Setting the volume per atom of CuAgRu (I4mm) through the choice of biaxial strain in the (110) plane

We want the biaxial strain in the (110) plane at which CuAgRu (I4mm) has a volume per atom of 14.51 Å³, to within 0.01 Å³. The runs use PET-OMat-S in UPET. The available settings are 0, +0.5, +1 and +1.5 %. There are no runs at any other setting.

First run, at +1 %: 14.55 Å³.

We know that stretching a crystal usually gives it more volume. With the current value too high, that points to +0.5 %, and the run there gives 14.51 Å³.

Inside the tolerance. The search finishes after two runs.